Reaching a target lattice parameter a in ZnO (zinc blende) by adjusting the share of Zn replaced by Cd

This section asks what share of Zn replaced by Cd brings the lattice parameter a of ZnO (zinc blende) to 4.8154 Å. A tolerance of 0.0300 Å applies, and the calculations use SevenNet-l3i5 in SevenNet. Calculations are available only at 0, 25, 50, 75 and 100 %.

At 50 %, the first calculation gives 4.8883 Å. This value is too high. One run does not show which way to move, so a second run is made at 75 %. It gives 5.0213 Å.

Fitting a straight line through the last two runs suggests about 36 %. At 25 %, the nearest available setting, the value is 4.7575 Å. The settings 25 % and 50 % are neighbours, and their results enclose the target of 4.8154 Å. Both fall outside the tolerance. Of the two, 25 % is closer, with 4.7575 Å. The target would be reached at about 36 % on a straight line between them.